The aim is a Fermi velocity of 7.679 ×10⁵ m/s for InTlSeS (P4/mmm), within 0.020 ×10⁵ m/s, and the setting to vary is the pressure. Each run is a PBEsol calculation in SIESTA 5.4.2. Runs are possible at 0, 0.5, 1 and 2 GPa, and at no other settings.

Starting at 0.5 GPa, I find 7.590 ×10⁵ m/s. The result lies below the target, and a second run is needed to find the direction. At 2 GPa it comes out at 7.823 ×10⁵ m/s. From a straight line through the two latest points I estimate about 1.07 GPa. So I run at 1 GPa, the nearest setting available, and find 7.670 ×10⁵ m/s. This is close enough to the target of 7.679 ×10⁵ m/s, and the search ends after three runs.